Using PBEsol in GPAW, we searched for the thickness of a film with (010) faces at which the work function of CuSe2 (Pnnm) equalled 5.110 eV within 0.009 eV. The available settings were 6.1, 9.2, 12.2 and 15.3 Å, and no calculations were made between or beyond them.

At 12.2 Å, the first calculation gave 5.070 eV.

As the first value was too low and its trend unknown, a second run was made at 15.3 Å, which gave 5.035 eV.

The direction had been wrong. A run at 9.2 Å, on the other side, gave 5.109 eV.

This was within the tolerance of the target, and the search ended after three runs.